Locating the biaxial strain in the (0001) plane at which Ga3InTe4 (P3m1) attains a given in-plane stress

Using VASP with PBE+D3(BJ), we determine the biaxial strain in the (0001) plane at which the in-plane stress of Ga3InTe4 (P3m1) comes to −0.596 GPa, allowing a tolerance of 0.100 GPa. Runs are limited to -1.6, -0.8, +0.8 and +1.6 %, and no intermediate settings are available.

The initial calculation at +1.6 % yields 1.019 GPa.

So far the value is too high. It is known that more stretching needs more tensile stress. The search therefore moves to −0.8 %, which gives −0.637 GPa.

The target value is thus reached within the tolerance, and the search ends at this point.